Calculations with r2SCAN+D3(BJ)-ATM in the unnamed code are run on one candidate at a time to find which of 13 crystals that contain aluminium has a band gap of 1.75 eV, within 0.10 eV. For each candidate, the formation energy from earlier calculations is as follows.

| candidate | formation energy (eV/atom) |
|---|---|
| LaLuAl2O6 (P4/mmm) | −3.55 |
| Al2GaIn2P5 (R3m) | −0.51 |
| YV2AlO8 (I-4) | −2.89 |
| Al2SiGeO7 (Cm) | −2.80 |
| AlGa2InAs4 (Amm2) | −0.45 |
| Sc3Al3Ga5BN12 (P31m) | −1.14 |
| Al3InBAs5 (R3m) | −0.28 |
| Al2GaIn2As5 (R3m) | −0.45 |
| Al2AsP (Pmn2_1) | −0.67 |
| AlGaIn4As6 (Cm) | −0.42 |
| ScAlIn2N4 (Fmmm) | −0.79 |
| Ba2AlSbO6 (P4/mmm) | −2.70 |
| AlGaInP3 (P3m1) | −0.51 |

For crystals that contain aluminium, earlier data link a higher formation energy to a smaller band gap in most cases, and this steers the selection. Candidate one is Al2SiGeO7: 4.60 eV. Above target. Next is Al3InBAs5, whose formation energy is higher, at −0.28 eV/atom. It returns 0.00 eV. Drawing a straight line through the last two points gives a formation energy of roughly −1.24 eV/atom. Nearest among the rest is Sc3Al3Ga5BN12 (−1.14 eV/atom), yielding 2.76 eV. A straight line through the last two results puts the target at a formation energy of about −0.83 eV/atom. Of those left, ScAlIn2N4 comes nearest (−0.79 eV/atom) and gives 1.66 eV. The result is close enough to the target, and the search among crystals stops here.